**Which thickness of a film with (001) faces gives ZnSiO3 (C2/m) the wanted electron affinity**

For ZnSiO3 (C2/m), the thickness of a film with (001) faces giving an electron affinity of 4.663 eV within 0.030 eV is sought by calculation (WC, SIESTA). The structures used here were first relaxed with PBEsol. Settings that can be run are limited to 5.5, 11, 16.6 and 22.1 Å.

Run 1, at 16.6 Å, gives 4.834 eV.

Result too high, direction unknown from one point. Run at 5.5 Å gives 4.386 eV.

The target lies between the results at 5.5 Å and 16.6 Å. Next run at 11 Å, between them: 4.654 eV.

That meets the target 4.663 eV within tolerance. Search stopped after three runs.